In this exercise, the biaxial strain in the (0001) plane is varied until the in-plane stress of Si5Ge9 (R3m) lies within 0.300 GPa of −1.459 GPa. The in-plane stress is calculated with PBE in CP2K 2026.2. Runs can only be set up at the following settings: -1.6, -0.8, +0.8 and +1.6 %.

The first run, at +1.6 %, gives 2.606 GPa. So far the result is too high, and it is known that more stretching needs more tensile stress. The search therefore continues with +0.8 % and obtains 1.355 GPa. Drawing a straight line through the last two results gives an estimate of about −1.00 %. We run at −0.8 %, the nearest available setting, and get −1.446 GPa. This result lies within the tolerance, and the search ends here.